At which biaxial strain in the (0001) plane does La2ScAlO6 (R-3) have a strain normal to the plane of -0.6 %, within 0.1 %? This is determined with SevenNet-0 calculations in SevenNet 0.13.0. The available settings are limited to -1.6, -0.8, +0.8 and +1.6 %. No other values can be run.

The first run, at +1.6 %, gives -1.1 %.

The value is too low. Since a crystal that is stretched in a plane usually gets thinner across it, the next run uses +0.8 %, which gives -0.6 %.

That meets the target within the tolerance. The search stops here after two runs.